## NaBr (rock salt): finding the right pressure for a target volume per atom

Looking for the pressure that puts the volume per atom of NaBr (rock salt) at 21.45 Å³ to within 0.30 Å³, using PBE calculations in VASP. The available settings are limited to 0, 2, 4, 6 and 8 GPa, and the answer must be sought among these.

Starting point 6 GPa, result 22.52 Å³. With the value too high and knowing that pressure lowers the volume per atom, we step over to 8 GPa. That run gives 21.63 Å³. That is within the tolerance, so the search stops here after two runs.